A search of crystals of three elements by effective electron mass

There are 11 crystals of three elements to choose from. The target is an effective electron mass of 0.418 mₑ, with a tolerance of 0.010 mₑ. The candidates are calculated one after another with LDA in GPAW 26.7.0. The table below lists the band gap of each candidate. These values come from earlier calculations.

| candidate | structure | band gap (eV) |
|---|---|---|
| Zn5CdTe6 | C222 | 0.417 |
| Al4As3P | P3m1 | 1.542 |
| CsPbI3 | cubic perovskite | 0.928 |
| Mg3HgSe4 | P-43m | 1.380 |
| AgGaS2 | I-42d | 0.827 |
| IrPS | Pmn2_1 | 1.135 |
| Ge3Sn3N8 | Pm | 0.890 |
| SiPbC2 | P3m1 | 0.297 |
| NaMgSb | P4/nmm | 0.986 |
| ScAlO3 | R32 | 4.418 |
| LiYS2 | R-3m | 1.589 |

Among crystals of three elements, a larger band gap mostly goes with a larger effective electron mass. This is known from earlier results. It helps us choose the next candidate.

The first candidate is Al4As3P. Its effective electron mass comes out as 0.343 mₑ.

The last result is below the target. So I looked for a larger band gap. LiYS2 has a band gap of 1.589 eV and gives 0.415 mₑ.

The result lies within the tolerance. This crystal is the answer, found after two runs.